We search for the strain along [001] under uniaxial stress that brings the volume per atom of BiSb (P2_1/m) to 34.1 Å³. The tolerance is 0.1 Å³. All runs use PBE in Quantum ESPRESSO 7.5. Runs are possible only at -3, -2, -1 and 0 %.

First run: at 0 %, the value is 34.6 Å³. The current value is too high. The next setting follows from physics, because stretching a crystal usually gives it more volume. We choose -2 %. It yields 34.1 Å³. This falls within the tolerance of the target value, 34.1 Å³. The search ends after two runs.